**Share of In replaced by Al and the volume per atom of In4Sb3As (P-43m)**

At which share of In replaced by Al does the volume per atom of In4Sb3As (P-43m) come to 33.152 Å³, within a tolerance of 0.300 Å³? This is established through calculations with PBEsol using the unnamed code. Calculations can be performed only at the following settings: 0, 25, 50, 75 and 100 %.

The starting point is 50 %, which gives 30.034 Å³.

This value is too low, and a single run does not indicate in which direction to proceed. A second run is therefore made at 75 %, giving 28.721 Å³.

The last step went in the wrong direction. The next run is therefore made at 25 %, on the other side, and gives 31.466 Å³.

The direction of the last step was correct, but its size was insufficient, so a run at 0 %, beyond the previous setting, follows. It gives 32.988 Å³.

With this result the target of 33.152 Å³ is met within the tolerance, and the search is complete.